# Lattice parameter c of Li2BiSbS4 (Pmma) as a function of pressure

The question here is at which pressure the lattice parameter c of Li2BiSbS4 (Pmma) reaches 11.146 Å, within 0.005 Å. We answer it with calculations using PBE in GPAW 26.7.0. Calculations are available only at the following settings: 0, 0.5, 1 and 1.5 GPa.

A first calculation at 0 GPa yields 11.218 Å. At this point the result is too high. It is known that pressure usually shortens the lattice parameters. The search therefore continues with 1 GPa, and the value becomes 11.143 Å. Since this is within the tolerance, the search is complete.